The question is which of 10 crystals that contain oxygen has a band gap of 4.83 eV. A tolerance of 0.20 eV is allowed. Each candidate is calculated one at a time with r2SCAN+SOC in the unnamed code. Before these calculations, the structures had been relaxed with r2SCAN. Below, each candidate appears with its known mean atomic mass.

```
candidate      structure  mean atomic mass (u)
TiWO4              I-4m2                    49
La2YO2            I4/mmm                    80
SrTa2PbO6         P4/mmm                    75
Ga2O3             Pna2_1                    37
Sc2O3             Pna2_1                    28
CoPtO2              R-3m                    72
TaAgO3              R-3c                    67
Ba2LuCu3O6        P4/mmm                    61
Y2Si2O7             C2/m                    31
Sr6Li2SbAsO12        R-3                    42
```

Among crystals that contain oxygen, a higher mean atomic mass mostly goes with a smaller band gap. Earlier results show this. We use it to pick the next candidate. First candidate: La2YO2, with a band gap of 0.00 eV. This is too low. So a crystal with a lower mean atomic mass comes next. That is Ga2O3, with a mean atomic mass of 37 u. It gives 3.16 eV. The value is too low. We choose Sc2O3, whose mean atomic mass is lower, at 28 u. It returns 4.74 eV. This crystal is the one we were looking for. The search ends.